Using PBE in VASP 6.6.1, we searched for the strain along [010] under uniaxial stress at which the mean nearest-neighbour distance of In4SbP3 (Amm2) equalled 2.626 Å within 0.001 Å. Runs could be carried out only at -1.2, 0, +1.2 and +2.4 %, so the search was restricted to these settings.

At +1.2 %, the first calculation gave 2.624 Å.

Given a value that was too low, and given that stretching a crystal usually moves its atoms apart, the search moved to +2.4 %. The calculation returned 2.629 Å. The runs for +1.2 % and +2.4 %, neighbours among the available settings, lay on either side of 2.626 Å. Both were outside the tolerance, so no setting was found. The nearer result was 2.624 Å for +1.2 %. Along a straight line between the two results, the target would have been reached at about +1.7 %.